## Finding the share of Sn replaced by Ge at which SiSnC2 (R3m) has a given mean nearest-neighbour distance

Exercise: at which share of Sn replaced by Ge does the mean nearest-neighbour distance of SiSnC2 (R3m) reach 1.908 Å, within 0.002 Å? We answer this with calculations using PBEsol in GPAW 26.7.0. Calculations are available only at 0, 25, 50, 75 and 100 %.

The first run is at 25 %. It gives 1.938 Å. Too high. With one point we cannot tell which way to move. So we try 75 %. The result is 1.917 Å. A straight line through the last two runs reaches the target at about 96 %. The nearest setting available is 100 %. It gives 1.909 Å. This is within the tolerance, so the search ends.